Search over strain along [001] under uniaxial stress for a target volume per atom of NiSi2 (fluorite)

The aim is a volume per atom of 13.03 Å³ for NiSi2 (fluorite), within 0.01 Å³, and the strain along [001] under uniaxial stress needed for it is determined by calculation (PET-OMAD-S, UPET). The runs are limited to -4.5, -3, -1.5 and 0 %, and no other settings can be calculated.

A first run was made at −3 %, giving 12.99 Å³.

The result so far is too low. Given that stretching a crystal usually gives it more volume, the appropriate next setting is 0 %, and the value obtained with it is 13.08 Å³.

A straight line through the last two runs reaches the target at about −1.7 %. The nearest available setting, −1.5 %, was run next and gave 13.03 Å³.

The tolerance is met, so the search is ended here.

A summary of all runs is given below, arranged in the order of their execution.

| strain (%) | volume per atom (Å³) |
|---|---|
| −3 | 12.99 |
| 0 | 13.08 |
| −1.5 | 13.03 |